We search for the pressure that brings the lattice parameter c of AgPtRu2 (P3m1) to 26.6903 Å within 0.0200 Å, using LDA in SIESTA. The available runs cover 0, 4, 8 and 12 GPa and no settings in between.

A first calculation at 12 GPa returns 26.4289 Å.

The current result is too low, and pressure usually shortens the lattice parameters. The search therefore tries 4 GPa next and obtains 26.7001 Å. That meets the target of 26.6903 Å within the tolerance, and the search stops.